Using PBE in CP2K, candidates among 9 crystals of space group R3m are calculated one by one until one has a density of states near the Fermi level within 0.01 states/eV per atom of 0.13 states/eV per atom. The volume per atom of each candidate is known from earlier calculations:

```
candidate,volume per atom (Å³)
ZrNb4C2N3,11.42
Al2In3Sb4P,32.14
TiNb4C2N3,10.90
Ge3Sn,27.11
TaNbCN,11.04
Ti4C3,11.66
HfNb4C2N3,11.30
ZrHfNO,12.00
HfSnNO,16.33
```

To choose the next candidate, use the trend seen earlier for crystals of space group R3m: those with a larger volume per atom mostly have a lower density of states near the Fermi level.

Candidate one, Ge3Sn, has a density of states near the Fermi level of 0.08 states/eV per atom. Since the value is too low, the search moves to a smaller volume per atom. The choice is HfSnNO (16.33 Å³), which gives 0.13 states/eV per atom. That matches the target of 0.13 states/eV per atom, and the search stops after two runs.